Task: find the biaxial strain in the (010) plane that gives Ca3SbP (Pmm2) a volume per atom of 34.243 Å³, within 0.060 Å³. The answer comes from PBE calculations done in CP2K. Runs can only be done at -2.25, -1.5, -0.75 and 0 %.

Starting at 0 %, the calculation gives 35.412 Å³. So far the result is too high. It is known that stretching a crystal usually gives it more volume. This points to −1.5 % as the next setting, which gives 34.640 Å³. A straight line through the last two runs reaches the target at about −2.27 %. The nearest available setting is −2.25 %, which gives 34.256 Å³. That meets the target within the tolerance, so the search finishes with three runs.